At what biaxial strain in the (110) plane does YAl2InN4 (P-42m) reach an effective hole mass of 1.372 mₑ, to within 0.006 mₑ? I run PBE calculations in SIESTA 5.4.2 to answer that. Keep in mind that the setup allows 0, +0.5, +1 and +1.5 % and nothing else.

Starting at 0 %, I get a value of 1.361 mₑ.

A value below the target came from the very first run, which used an extreme setting. Only the settings on the opposite side are left, and +1 % is tried next, giving 1.422 mₑ.

The target lies between the results at 0 % and +1 %, so I try +0.5 %, which lies between them. It gives 1.391 mₑ.

Although 1.372 mₑ falls between the results for the neighbouring settings 0 % and +0.5 %, neither of them comes within the tolerance, so the search ends without a match. Of the two, 0 % comes closest with 1.361 mₑ, and interpolating linearly between them puts the target near +0.18 %.